### The biaxial strain in the (001) plane that gives InCuGeSe4 (I-4) a chosen minimum direct gap

At which biaxial strain in the (001) plane does the minimum direct gap of InCuGeSe4 (I-4) reach 0.77 eV? A deviation of 0.01 eV is allowed. The runs use AM05 in VASP. The settings at which a calculation may be performed are restricted to -2, -1, 0, +1 and +2 %.

The search begins at +1 %. There the value is 0.74 eV. Too low so far. One point cannot show the trend. The next run is at 0 %, and it gives 0.71 eV. A linear estimate puts the target near +2.0 %. The nearest setting available is +2 %. There the result is 0.77 eV. The value is close enough to the target. No further runs are needed.